## Searching among indium-doped crystals for a target maximum gap near the Fermi level

The aim is to find which of 8 indium-doped crystals has a maximum gap near the Fermi level of 3.025 eV, within 0.070 eV. The maximum gap near the Fermi level is calculated for one candidate at a time with PBE in VASP.

Earlier calculations give the following values of distance to the site's neighbours for the candidates.

```
candidate   crystal structure                      defect  mean distance to neighbours (Å)
Sc3Al2N5                 R-3m  In-doped, cell of 40 atoms                             2.25
MgZnO2                   R-3m  In-doped, cell of 28 atoms                             2.24
Ge2SnTeSe2               P3m1  In-doped, cell of 24 atoms                             2.94
Al2SbAs                 P-4m2  In-doped, cell of 32 atoms                             2.74
Mg2ZnO3                  Immm  In-doped, cell of 30 atoms                             2.24
Sr2NCl                   R-3m  In-doped, cell of 28 atoms                             2.37
CdSO4                  Pmn2_1  In-doped, cell of 24 atoms                             2.45
Si2GeN4                    Cc  In-doped, cell of 28 atoms                             2.07
```

Earlier results for indium-doped crystals show that those with a larger distance to the site's neighbours mostly have a smaller maximum gap near the Fermi level. This was used to guide the choice of the next candidate.

We start with In-doped Sr2NCl, which gives a maximum gap near the Fermi level of 0.745 eV. The value lies below the target. The next candidate, In-doped Si2GeN4, has a smaller distance to the site's neighbours of 2.07 Å and gives 2.990 eV. The search stopped here, since this crystal gives the required value within the tolerance.